Question: which of the 12 crystals that contain aluminium has a mean nearest-neighbour distance of 2.36 Å, within 0.03 Å? The mean nearest-neighbour distance is calculated with PET-OMat-S in UPET, one candidate at a time. The table gives the known mean atomic mass of each candidate.

| candidate | structure | mean atomic mass (u) |
|---|---|---|
| Ba3Hf3Al2C2 | P-4m2 | 102.54 |
| Nb2AlC | R3m | 56.20 |
| Y2ScAlN4 | R3m | 38.22 |
| NbAlAgRu | I-4m2 | 82.21 |
| YAlAsP | R3m | 55.45 |
| Al6PtRh4Ir | P4/mmm | 80.07 |
| LaScAl2O6 | P-3m1 | 33.38 |
| AlGaIn2Sb4 | I-4 | 101.67 |
| AlIn4As3P2 | R3m | 77.30 |
| La3Ti3Al2C2 | P4mm | 63.83 |
| Y2ScAlO6 | P-6m2 | 34.57 |
| AlGaIn2Se4S2 | P1 | 70.63 |

Among crystals that contain aluminium, a higher mean atomic mass has mostly gone with a larger mean nearest-neighbour distance in earlier results. The choice of candidate follows this trend.

1. The first candidate is LaScAl2O6. Its mean nearest-neighbour distance: 1.95 Å.
2. Too low. Next candidate, higher in mean atomic mass: AlIn4As3P2 (77.30 u), with 2.57 Å.
3. A straight line through the last two results puts the target at a mean atomic mass of about 62.42 u. Nearest among those left: La3Ti3Al2C2 (63.83 u), which gives 2.36 Å.

This crystal is the one sought, and the search ends.